# Band gap as a selection criterion for crystals with the zinc-blende structure

Problem: from 8 crystals with the zinc-blende structure, find a crystal with a band gap of 2.404 eV (tolerance 0.070 eV). The band gap is computed with B3PW91 in PySCF for one candidate at a time. All calculations used structures previously relaxed with PBE. The search is guided by the mean atomic mass, which is known for all candidates:

| candidate | mean atomic mass (u) |
|---|---|
| GaAs | 72.32 |
| BAs | 42.87 |
| AlP | 28.98 |
| InSb | 118.29 |
| ZnS | 48.72 |
| ZnSe | 72.18 |
| SiC | 20.05 |
| ZnTe | 96.49 |

For crystals with the zinc-blende structure, earlier results suggest that a higher mean atomic mass usually comes with a smaller band gap, so the choice follows that trend. We start with InSb, which gives 0.000 eV. Since the value falls short of the target, we turn to a crystal with a lower mean atomic mass, BAs (42.87 u). Its result is 2.389 eV. Its result lies within the tolerance, so this is the crystal that was looked for.